Finding a crystal with a chosen band gap among crystals that contain sulfur

Which of 14 crystals that contain sulfur has a band gap of 1.9 eV, within 0.1 eV? We calculate the band gap for one candidate at a time, using PBE0@PBE in GPAW 26.7.0. These results rest on structures relaxed with PBEsol, which is another method than the one used here. Each candidate comes with a known mean atomic mass, as listed here.

```
candidate,structure,mean atomic mass (u)
Ca4SO3,Pm-3m,30.05
BaAg2S2,P-3m1,83.44
LiZnPS4,I-4,33.08
Nb2B2SO7,Cm,29.29
Cd3HgSeS3,P3m1,89.12
Ca4S3O,Pm-3m,34.06
Cd4TeS3,P-43m,84.18
NaInS2,Pna2_1,50.48
Zn6Te4SeS,P-4m2,84.48
AgGaS2,P-4m2,60.43
InAgS2,I-42d,71.70
MgZnCd2S4,P222_1,55.34
Rb2S,Pnma,67.67
NaS,P6_3/mmc,27.52
```

For crystals that contain sulfur, earlier results suggest a pattern. Where the mean atomic mass is higher, the band gap is mostly smaller. We let this guide the search.

The first candidate is Ca4S3O, which gives 4.5 eV. That is too high, so next we pick a crystal with a higher mean atomic mass: Cd3HgSeS3, at 89.12 u. It gives 1.9 eV. The result lies within the tolerance, so we have found the crystal we wanted after two runs.